Sought here is the biaxial strain in the (001) plane that gives NbCoAgRh (Pmmm) a Fermi velocity of 3.91 ×10⁵ m/s within 0.01 ×10⁵ m/s. The values come from r2SCAN in VASP 6.6.1. Sampling is restricted to 0, +1, +2 and +3 %, with nothing in between.

A first calculation at +2 % returns 3.85 ×10⁵ m/s.

With the value below target and no direction yet known, a run at +1 % follows and yields 3.91 ×10⁵ m/s. The target of 3.91 ×10⁵ m/s is met within the tolerance, and the search is complete after two runs.